### Screening of crystals that contain sulfur for a given band gap

Among 11 crystals that contain sulfur, we searched for one with a band gap of 2.3 eV to within 0.1 eV. Each candidate was calculated in turn with PBE as implemented in GPAW 26.7.0. Structural relaxation was carried out earlier with a separate method, r2SCAN.

For all candidates, the mean atomic mass is known in advance, as listed below.

| candidate | structure | mean atomic mass (u) |
|---|---|---|
| MgHg4S5 | I-4 | 98.70 |
| Mg3Be3Cd2S8 | Cmm2 | 36.33 |
| Sn2TeS3 | C2 | 76.87 |
| Sb2TeS2 | I4/mmm | 87.05 |
| Zr4Se5S3 | P1 | 71.33 |
| Sc2BeP2S | P-6m2 | 32.16 |
| MgCd2S3 | Cmc2_1 | 57.55 |
| Au3AsS3 | R3m | 108.86 |
| In2TeS2 | I4/mmm | 84.27 |
| Al2Hg3S6 | R3 | 77.10 |
| ZnS | P4_2/mnm | 48.72 |

Earlier results for crystals that contain sulfur show that those with a higher mean atomic mass mostly have a smaller band gap. This trend guides the choice of candidates.

The first candidate was MgHg4S5, with a band gap of 0.3 eV. The last result fell short of the target. We therefore moved to a lower mean atomic mass and calculated ZnS (48.72 u), obtaining 2.3 eV. It is therefore the crystal that was looked for. The search required two runs.